For LiZnAs (half-Heusler), we look for the pressure that brings the minimum direct gap to 2.32 eV, allowing a deviation of 0.05 eV, and we do so by running HSE06@PBE calculations in GPAW. The geometries entering these calculations come from a prior relaxation with PBEsol. In answering this, we are restricted to the settings at which a run can be made, namely 0, 4, 8, 12 and 16 GPa.

The search opens with a run at 0 GPa, which gives 1.53 eV.
A value that is too low at an end of the range tells us which way to go, since settings exist on one side only. The next step is 8 GPa, and this run gives 2.17 eV.
We are moving in the right direction but have not gone far enough. Continuing to 16 GPa, we obtain 2.64 eV.
A straight line through the last two runs reaches the target at about 10.6 GPa. The nearest available setting is 12 GPa, which gives 2.42 eV.
Between the neighbouring settings 8 GPa and 12 GPa the result passes through the target of 2.32 eV, but neither of them lands within the tolerance. The best we can offer is 12 GPa, at 2.42 eV. A straight line through the two results suggests that the target corresponds to roughly 10.4 GPa.